## Worked exercise: searching crystals of space group Pmm2 that contain oxygen for a given density

Among 13 crystals of space group Pmm2 that contain oxygen, one with a density of 5.83 g/cm³, within 0.20 g/cm³, is to be found. Candidates are calculated one by one with PET-OMat-S in UPET.

The table below lists the candidates with their mean atomic mass, which is already known.

```
candidate   mean atomic mass (u)
HfW2GeO10                     56
V2O5                          26
HfW2SiO10                     52
Ta2O5                         63
ScTiSb2O6                     43
ZrNbGe2O6                     43
Ba3ZrTi2O9                    50
Nb2O5                         38
NbFePb2O6                     66
TiTaPb2O6                     74
VPb2SbO6                      68
Ba2NbAlO6                     49
Hf2TaGeO8                     62
```

Among crystals of space group Pmm2 that contain oxygen, a higher mean atomic mass mostly goes with a higher density, according to earlier results. This helps us choose the next candidate. A calculation for VPb2SbO6 comes first and yields 8.41 g/cm³. We are above the target, so we move to Ba3ZrTi2O9, with a lower mean atomic mass of 50 u. Its result is 5.84 g/cm³. We have found the crystal we were looking for, which ends the search.